The aim is to find, among 12 crystals of the Cu3Au type, one with a longitudinal speed of sound of 5.92 km/s, within 0.10 km/s. Candidates are calculated one after the other with PBE in CP2K. From earlier calculations, the mean nearest-neighbour distance is known for each candidate. The values are:

```
candidate,mean nearest-neighbour distance (Å)
Ti3Au,2.88
NbRu3,2.76
RhRu3,2.71
ZrHg3,3.15
La3Sn,3.61
Ti3Hg,2.93
GaPt3,2.79
Ti3Zn,2.85
TaCo3,2.57
Pt3Sn,2.88
Ti3Ag,2.90
TiPd3,2.78
```

Earlier results for crystals of the Cu3Au type show that those with a larger mean nearest-neighbour distance mostly have a lower longitudinal speed of sound. This guides the choice of candidates.

First, Ti3Ag is calculated. Result: 4.69 km/s.

The value is too low. The candidate TaCo3 has a smaller mean nearest-neighbour distance, 2.57 Å, and its result is 5.92 km/s.

This crystal is the one sought, and the search stops after two runs.